Screening point defects in crystals that contain tungsten by change in volume per atom

Which of these 14 point defects in crystals that contain tungsten reaches a change in volume per atom of 3.9 %? A miss of up to 0.2 % is allowed. We compute the change in volume per atom of one candidate after another, using rev-vdW-DF2 in VASP 6.6.1. The table shows the distance to the site's neighbours for every candidate, taken from earlier calculations.

| candidate | crystal structure | defect | mean distance to neighbours (Å) |
|---|---|---|---|
| ZrWTeSe3 | P-3m1 | 25% In | 2.75 |
| WMoTeS3 | P3m1 | Se-doped, cell of 24 atoms | 2.55 |
| WS2 | P6_3/mmc | Sn-doped, cell of 24 atoms | 2.98 |
| W4Te3Se2S3 | Pm | 12.5% Sb | 2.87 |
| WMoTe2Se2 | P3m1 | Nb-doped, cell of 24 atoms | 2.67 |
| W2Mo2Se7S | P3m1 | Ta-doped, cell of 36 atoms | 2.58 |
| TaWMo2Se8 | P-6m2 | Hf-doped, cell of 36 atoms | 2.64 |
| NbWSe4 | P-3m1 | Cr-doped, cell of 36 atoms | 2.48 |
| WMo3Te4Se4 | Pm | 25% As | 2.56 |
| NbWTeS3 | P3m1 | Bi-doped, +0.8% biaxial strain in the (0001) plane, cell of 24 atoms | 2.96 |
| TaWSe3S | P3m1 | Te-doped, cell of 24 atoms | 2.79 |
| NbW2MoSe8 | P-6m2 | 12.5% Bi | 2.78 |
| WMoSe2S2 | P3m1 | 12.5% Sb | 2.79 |
| W3MoSe5S3 | P3m1 | Cl-doped, cell of 36 atoms | 2.51 |

In point defects in crystals that contain tungsten, distance to the site's neighbours and change in volume per atom mostly move together. Those with a larger distance to the site's neighbours tend to have a larger change in volume per atom. We choose with this in mind.

We begin with NbW2MoSe8 with 12.5% Bi. It gives 2.3 %. That is too low. So we pick a crystal with a larger distance to the site's neighbours: Bi-doped NbWTeS3, whose distance to the site's neighbours is 2.96 Å. It gives 0.2 %. Against the rule of thumb, Bi-doped NbWTeS3 takes us further from the target. The distance to the site's neighbours is clearly not the only factor. We keep going. A larger distance to the site's neighbours should bring the value up. So we try Sn-doped WS2, at 2.98 Å. The result is 4.0 %. So this crystal is the one sought. We stop here.